Using VASP with TPSS, we calculate the band gap of 10 crystals that contain gallium one by one until one comes to 0.68 eV, within 0.10 eV.

Earlier calculations give the formation energy of each candidate:

```
candidate	structure	formation energy (eV/atom)
Ga2TeS2	I4_1md	-0.59
Ga2TeSe	P4/mmm	-0.08
Al3GaOs2	C2	-0.48
Al2Ga3InAs6	P3m1	-0.34
LiGaCdPt	F-43m	-0.47
AlGaIn4Sb6	Cm	-0.08
Sc2GaInS6	P-6m2	-1.14
Al2Ga3InSb6	P3m1	-0.10
Al2Ga3N5	I-4m2	-0.89
Ga3B2N5	I-4m2	-0.47
```

Candidates are chosen using a trend seen in earlier results for crystals that contain gallium. Those with a higher formation energy mostly show a smaller band gap.

1. The first result, for Ga2TeS2, is 2.24 eV.
2. This is too high, so the next candidate has a higher formation energy: Ga2TeSe, with -0.08 eV/atom. It gives 0.00 eV.
3. Linear estimate from the last two results: a formation energy of about -0.23 eV/atom. The nearest remaining candidate, Al2Ga3InAs6 at -0.34 eV/atom, gives 0.34 eV.
4. A straight line through the last two results puts the target at a formation energy of about -0.60 eV/atom. Of the remaining candidates, Al3GaOs2 comes nearest (-0.48 eV/atom), and it gives 0.47 eV.

The search ends without a match. From the results so far and the rule that guided the search, the wanted crystal should have a formation energy between -0.59 eV/atom and -0.48 eV/atom, but none of the untried candidates lies in that range. The closest result was that of Al3GaOs2, at 0.47 eV.